Calculations with MACE-MPA-0 in MACE 0.3.16 were used to determine the thickness of a film with (110) faces at which the mean nearest-neighbour distance of MgCdSe2 (I-42d) reaches 2.573 Å, within 0.003 Å. No settings other than 4.2, 8.5, 12.7 and 17 Å were considered in the calculations.

First, a run at 17 Å is performed, giving 2.595 Å. The extreme setting used first gave too high a value. Consequently, only the settings on one side were left to be tried, and the run with 8.5 Å followed, yielding 2.571 Å. The deviation from the target is within the tolerance. The search was therefore closed.